The workflow varies the pressure for SiS2 (Ibam). It stops when the calculated electronic permittivity is within 0.090 of 6.112. All runs use PBE+D3(BJ) in VASP 6.6.1. Only the settings 0, 2, 4 and 8 GPa are available for runs.

At 2 GPa, the first run gives 4.886. Since the value is too low, the setting has to change. Which way to change it is unknown after one run. The run at 4 GPa gives 5.333. Fitting a straight line to the last two runs gives an estimate of 7.5 GPa. The run is made at 8 GPa, the nearest available setting. The result is 6.104. This value lies within the tolerance. The search is complete after three runs.